Which of 10 crystals that contain niobium has a formation energy of -0.636 eV/atom, within 0.080 eV/atom? We calculate the formation energy for one candidate at a time, with PBE in VASP.

For guidance we use the mean atomic mass, which is known for all candidates:

| candidate | mean atomic mass (u) |
|---|---|
| Li4TaNb3Ge4O20 (Pm) | 34.3 |
| Ta3NbS10 (Pm) | 68.3 |
| Nb4WC5 (R-3m) | 61.6 |
| TaNbV2Ni2 (Amm2) | 82.2 |
| NbAlTe2 (P-3m1) | 93.8 |
| LuNbGe2O8 (I-4m2) | 45.1 |
| Nb3MoSi4 (Pm) | 60.9 |
| HfNbSi2 (Cmmm) | 81.9 |
| Nb3Mn2Si (Fd-3m) | 69.4 |
| TaNbS5 (Imma) | 62.0 |

Earlier results for crystals that contain niobium show that those with a higher mean atomic mass mostly have a higher formation energy. We use this to guide the choice.

Candidate one is Nb3Mn2Si, and its formation energy is -0.324 eV/atom. This lies above the target. A crystal with a lower mean atomic mass comes next, namely TaNbS5 (62.0 u), and the result is -0.632 eV/atom. That matches -0.636 eV/atom closely enough, and we have found our crystal.